We vary the biaxial strain in the (010) plane for ReMo3S8 (Imm2). The goal is a density of 5.941 g/cm³, within 0.007 g/cm³. The calculations use PBE+D3(BJ) in VASP 6.6.1. The calculations can be done only at -1.5, -1, -0.5 and 0 %.

The first setting tried is 0 %. It yields 5.893 g/cm³.

The result so far is too low. We know that stretching a crystal usually lowers its density. So the next run uses -0.5 %. It gives 5.939 g/cm³.

The result agrees with 5.941 g/cm³ within the tolerance. The search ends after two runs.